How biaxial strain in its plane controls the mean nearest-neighbour distance of Sb2Te2Se (single layer)

We look for the biaxial strain in its plane that gives Sb2Te2Se (single layer) a mean nearest-neighbour distance of 2.9449 Å, to within 0.0010 Å. Each run is a PBEsol calculation in GPAW 26.7.0. Only a limited set of settings is available. It consists of -0.8, 0, +0.8 and +1.6 %.

Run one is at 0 %. It yields 2.9299 Å.

Our value is too low. Because stretching a crystal usually moves its atoms apart, the search moves toward +1.6 %. That run gives 2.9444 Å. The search ends at +1.6 %. Its value of 2.9444 Å lies within the tolerance. Total: two runs.